Here we ask which of 15 crystals of space group Cm comes within 0.02 mₑ of an effective electron mass of 0.43 mₑ. Calculations with PBE in SIESTA 5.4.2 are run for one candidate after another. The structures used here come from an earlier relaxation with PBEsol. For each candidate, the band gap is already known from earlier calculations. The values are collected in the following table.

| candidate | band gap (eV) |
|---|---|
| Y2AlGaAs4 | 0.50 |
| Cd4TeSeS2 | 0.64 |
| Y2AlGa2N5 | 1.82 |
| Si8Sn3C | 0.31 |
| HfIn2SiO7 | 2.79 |
| HfGe5N4O6 | 1.41 |
| Y2AlGaP4 | 0.87 |
| Y2AlGaN4 | 1.39 |
| Ga5BP6 | 1.21 |
| Ga6SbAsP4 | 0.88 |
| Hf2Si3GeN8 | 1.75 |
| AlGa7As6P2 | 1.01 |
| Al4InBN6 | 2.70 |
| Sc2AlGaO6 | 2.86 |
| YScGaN3 | 0.73 |

When choosing among crystals of space group Cm, it helps that a larger band gap has mostly gone with a larger effective electron mass in earlier results for such crystals. We let this guide the search. Starting with Y2AlGaN4, we find an effective electron mass of 0.20 mₑ. We are too low, which points to a crystal with a larger band gap. With 2.79 eV, HfIn2SiO7 fits, and it gives 0.42 mₑ. This crystal matches the target of 0.43 mₑ, so the search ends after two runs.